There are 10 crystals that contain aluminium to choose from, and the one wanted has a maximum atomic spin moment of 2.85 μB, to within 0.20 μB. Its maximum atomic spin moment is found by calculations with PBE+U in VASP, done for one candidate after another.

The table below lists the volume per atom of each candidate, taken from earlier calculations.

| candidate | volume per atom (Å³) |
|---|---|
| EuAlIn6Pt2 (I4/mmm) | 23.59 |
| Gd2Al2Ga8Os3 (P4/mbm) | 17.32 |
| CrAlNiO4 (Imma) | 10.25 |
| VAlPbO4 (Cmce) | 12.93 |
| Gd2AlGe3 (Pnma) | 21.82 |
| Mn2Al2Sb2O9 (Pbam) | 12.86 |
| SrAl2Fe2O6 (I4cm) | 15.10 |
| EuAl3GaRh (Pmma) | 19.24 |
| VAl2O5 (I4_1/amd) | 11.51 |
| NaMnAlF6 (P321) | 12.50 |

Among crystals that contain aluminium, a larger volume per atom has mostly been found together with a larger maximum atomic spin moment in earlier results, so this helped decide which candidate to try next.

1. The search starts with Gd2Al2Ga8Os3, which gives 6.90 μB.
2. This is too high, so the next candidate has a smaller volume per atom: CrAlNiO4, with 10.25 Å³. It gives 2.94 μB.

The result is within the tolerance, which means this crystal is the answer, found after two runs.